The mean nearest-neighbour distance of AlSb (zinc blende) as a function of pressure

At which pressure does the mean nearest-neighbour distance of AlSb (zinc blende) reach 2.633 Å, within 0.002 Å? I answer this question with calculations using PBEsol in GPAW 26.7.0. Calculations are available only at the following settings: 0, 0.5, 1 and 2 GPa.

A first calculation at 1 GPa yields 2.648 Å.

The search has so far produced a value that is too high. As pressure usually brings the atoms closer together, the setting to try next is 2 GPa. Its result is 2.634 Å.

This lies within the tolerance of the target, so I end the search here, after two runs.